Here I determine the pressure at which ZnSiN2 (P3m1) reaches a minimum direct gap of 0.70 eV, within 0.01 eV, by calculation with PBE in GPAW. For the calculations, I am limited to 0, 1.5, 3, 4.5 and 6 GPa.

I start at 0 GPa, which gives 0.61 eV. I began with the setting at the end of the range. The value there is too low, so the remaining candidates all lie on one side, and I continue with 1.5 GPa, which gives 0.66 eV. A straight line through the last two runs reaches the target at about 2.7 GPa. The nearest available setting is 3 GPa, which gives 0.70 eV. I am now within the tolerance of the target and stop after three runs.

All runs from the steps above are listed below in the order I made them.

| pressure (GPa) | minimum direct gap (eV) |
|---|---|
| 0 | 0.61 |
| 1.5 | 0.66 |
| 3 | 0.70 |